Here I determine, with PBE calculations in VASP, the strain along [11-20] under uniaxial stress at which Ta5N6 (P6_3/mcm) has a volume per atom of 11.16 Å³ within 0.01 Å³. My calculations cover -0.8, 0, +0.8 and +1.6 % and nothing else.

Starting at 0 %, I get 11.20 Å³.

Because stretching a crystal usually gives it more volume and the current value is too high, the next setting to try is -0.8 %. It gives 11.16 Å³. That is close enough to the target of 11.16 Å³, and the search ends here.